Calculations with PBE, run in VASP, can tell us at which share of Al replaced by Ni the lattice parameter b of Al (R-3m) comes to 2.8608 Å, within a tolerance of 0.0200 Å. Only the following settings can be computed: 0, 33.3, 50, 83.3 and 100 %.

We begin at 50 %, which gives 2.5461 Å.

This falls short of the target. One result alone cannot tell us the direction to go, so we try 33.3 % next and get 2.6269 Å.

The direction was right and the step too small. At 0 %, further along, the result is 2.8480 Å.

That result lies within the tolerance, and the search ends here, after three runs.

Here are the same runs again, set out in a table in the sequence in which they were done.

| share replaced (%) | b (Å) |
|---|---|
| 50 | 2.5461 |
| 33.3 | 2.6269 |
| 0 | 2.8480 |